Which of 10 crystals that contain germanium has a maximum zone-centre phonon frequency without LO shift of 1877 cm⁻¹, within 30 cm⁻¹, is examined here with PET-MAD-S 1.6 in UPET, the maximum zone-centre phonon frequency without LO shift being calculated for one candidate at a time. For all candidates the mean atomic mass is available beforehand, as given below.

\begin{tabular}{lr}
\hline
candidate & mean atomic mass (u) \\
\hline
Li3GeC2 (Imm2) & 20 \\
Ca2Ge3Pb3 (P-4m2) & 115 \\
IrSiGe (P6\_3/mmc) & 98 \\
CdGeB4 (Pmmm) & 38 \\
ZrGeO4 (Cmmm) & 38 \\
Si5Ge2C3 (R3m) & 32 \\
BaGe2P2 (I4/mmm) & 69 \\
Ge4C (Imma) & 61 \\
ZrTiGe2 (Amm2) & 71 \\
TaRuGe (P-6m2) & 118 \\
\hline
\end{tabular}

Earlier results indicate that, within crystals that contain germanium, the maximum zone-centre phonon frequency without LO shift mostly falls as the mean atomic mass rises: those with a higher mean atomic mass have a lower maximum zone-centre phonon frequency without LO shift. The search was directed on this basis.

The search is begun with Ge4C, giving 636 cm⁻¹. The value is too low, and Li3GeC2, having a lower mean atomic mass of 20 u, is therefore examined. It gives 1891 cm⁻¹. This crystal is therefore the one that was sought, and the search was concluded after two runs.